Solution: choosing the number of layers that gives HfS2 (CdI2 type) its wanted ionisation energy

Sought is the number of layers that brings the ionisation energy of HfS2 (CdI2 type) to 6.321 eV, to within 0.003 eV, as calculated with PBE+D3(BJ) in GPAW 26.7.0. At settings other than 1, 2, 3 and 5 layers, no runs are possible.

To begin, 1 layer is tried, giving 6.349 eV. At the outermost setting the value was already too high. The remaining settings therefore all lie on one side, and 3 layers comes next, giving 6.322 eV. Since this lies within the tolerance of the target value, no further runs are needed.